How the biaxial strain in the (0001) plane sets the strain normal to the plane of MgCo6Si3Ge3 (P-6m2)

Using VASP 6.6.1 with PBE, we search for the biaxial strain in the (0001) plane at which the strain normal to the plane of MgCo6Si3Ge3 (P-6m2) comes to 1.1 % within 0.1 %. We can run calculations at -2.4, -1.2, +1.2 and +2.4 %, and at no other settings.

We start at -1.2 %, which gives 0.5 %.

So far the value is too low. Since a crystal that is stretched in a plane usually gets thinner across it, the next run moves to the side that this points to, with -2.4 %, and gives 1.1 %. This is close enough to the target of 1.1 %, within the tolerance, and the search ends after two runs.